So we have 9 crystals of 5 elements to pick from. Target minimum direct gap: 1.8 eV, tolerance 0.1 eV. Calculations are LDA in CP2K 2026.2, one crystal at a time.

Earlier calculations gave the mean nearest-neighbour distance for every candidate. The table lists them.

| candidate | structure | mean nearest-neighbour distance (Å) |
|---|---|---|
| KCdCClO3 | P-6m2 | 1.866 |
| YMgGaSnN4 | Pm | 2.027 |
| LaYScAlO6 | R3 | 2.003 |
| ScInSiSnO7 | P1 | 1.806 |
| AlGaIn2AsP3 | Amm2 | 2.415 |
| MgScGaSnN4 | Pm | 1.998 |
| AlGaIn3As3P2 | Cm | 2.451 |
| MgCu2SiSe2S2 | Fmm2 | 2.247 |
| ZnCuAgGeS4 | I-4 | 2.275 |

In crystals of 5 elements, earlier results link the two the other way round. A larger mean nearest-neighbour distance mostly means a smaller minimum direct gap. We let that steer the choice. Let's begin with YMgGaSnN4. We get 1.0 eV. That's below the target. We go for a smaller mean nearest-neighbour distance: KCdCClO3, with 1.866 Å. Result: 1.4 eV. The value is too low, so we move to a smaller mean nearest-neighbour distance. We take ScInSiSnO7 (1.806 Å) and get 3.0 eV. So the search ends without a match. From what we have seen, and from the rule we used, the right crystal would have its mean nearest-neighbour distance between 1.806 Å and 1.866 Å. No remaining candidate has that. The closest was KCdCClO3, with 1.4 eV.